Which of 12 crystals that contain copper has an elastic constant C12 of 93 GPa, within 5 GPa? The elastic constant C12 is calculated for one candidate at a time, with SevenNet-l3i5 in SevenNet.

The formation energy of every candidate is known from earlier calculations. Here they are.

| candidate | formation energy (eV/atom) |
|---|---|
| TaCo2Cu (P4/mmm) | −0.166 |
| Al3CuRh (P-3m1) | −0.589 |
| Al6CoCu2Ag (P3m1) | −0.251 |
| CuRu3 (P4/mmm) | 0.171 |
| CaZrCu2Sn2 (R3m) | −0.410 |
| AlNiCuIr (R3m) | −0.217 |
| AlNiCu2 (Heusler) | −0.218 |
| TaAl2Cu (P4/mmm) | −0.256 |
| CuPtIrRu (P4mm) | −0.045 |
| Ni5CuRu (P-6m2) | 0.071 |
| VCr4CuS8 (F-43m) | −0.702 |
| Zr3Cu3AuPb2 (P-62m) | −0.141 |

We choose by formation energy. For crystals that contain copper, a higher formation energy has mostly gone with a higher elastic constant C12. The first candidate is Ni5CuRu. Its elastic constant C12 comes out as 167 GPa. The value is too high. A lower formation energy should help, so we try Al6CoCu2Ag (−0.251 eV/atom). It gives 95 GPa. This is the crystal we were looking for.